In this exercise I search 11 films with (110) faces that contain carbon for a density of states near the Fermi level of 0.459 states/eV per atom, within 0.009 states/eV per atom, calculating one candidate at a time with PBEsol in Quantum ESPRESSO.

Here is the mean nearest-neighbour distance of each candidate, as known from previous calculations.

```
candidate,crystal structure,film,mean nearest-neighbour distance (Å)
ZrTaCN(110),P4/mmm,6.7 Å,2.181
TiTaVC3(110),I4mm,4.3 Å,2.057
TiNbCN(110),P4/mmm,4.3 Å,2.075
HfTiNbC3(110),I4mm,4.5 Å,2.141
TaNbC2(110),P4/mmm,6.7 Å,2.149
Zr2CO(110),P4/mmm,9.2 Å,2.232
Hf2CN(110),P4/mmm,9.1 Å,2.201
Hf5C2N3(110),I4/mmm,9.1 Å,2.184
Zr4TaC5(110),I4/mmm,4.6 Å,2.195
Ta2NbC3(110),I4/mmm,8.9 Å,2.123
ZrHfC2(110),P4/mmm,11.6 Å,2.278
```

To pick candidates, I rely on what earlier results show for films with (110) faces that contain carbon: those with a larger mean nearest-neighbour distance mostly have a lower density of states near the Fermi level.

1. For Hf2CN(110), the first candidate, I get a density of states near the Fermi level of 0.185 states/eV per atom.
2. This is too low, so I take a crystal with a smaller mean nearest-neighbour distance next: TiNbCN(110), whose mean nearest-neighbour distance is 2.075 Å. It gives 0.408 states/eV per atom.
3. The result is below the target. I therefore choose TiTaVC3(110), with a smaller mean nearest-neighbour distance of 2.057 Å, and get 0.459 states/eV per atom.

This is the crystal I was looking for, so the search ends after three runs.